The aim is to identify, from 15 crystals of space group P3m1, a crystal whose band gap equals 1.11 eV with a tolerance of 0.07 eV. Candidates are calculated one after another with LDA in GPAW. For each candidate, the formation energy is already available from earlier calculations and is reported below.

```
candidate  formation energy (eV/atom)
SnGeSiC                         0.233
InAu2Pd                        -0.123
Al3AsP2                        -0.557
Re2Se3S                        -0.229
MgHgS2                         -0.894
Al3InB2N6                      -0.965
WMo3N4                         -0.799
MgZn2CdO4                      -1.850
HfSi3O8                        -3.070
Mg3Te2Se                       -0.952
Ge2SnC3                         0.667
ReMoSe2S2                      -0.615
MgBeHgS3                       -0.879
MgCdSnS3                       -0.877
InAuTe2                        -0.134
```

Earlier results for crystals of space group P3m1 indicate that those with a higher formation energy mostly have a smaller band gap, and this trend guides the choice of candidates. We begin with InAuTe2, for which the band gap is 0.00 eV. Since the result lies below the target, the next candidate should have a lower formation energy. The choice is Al3InB2N6 (-0.965 eV/atom), giving 1.12 eV. The result agrees with 1.11 eV within the tolerance, so this crystal is the one sought.